Objective: find the biaxial strain in the (001) plane at which the maximum zone-centre phonon frequency without LO shift of LaAu (Cmcm) reaches 109.1 cm⁻¹, within 0.4 cm⁻¹. Method: PET-OMat-S calculations in UPET. The set of permitted settings is -1, -0.5, 0, +0.5 and +1 %. Runs outside this set are not possible.

A first calculation at 0 % returns 111.6 cm⁻¹. The value is too high, and the direction of change is not yet known. A second run at +0.5 % gives 109.0 cm⁻¹. This satisfies the tolerance, so no further runs are needed. Total: two runs.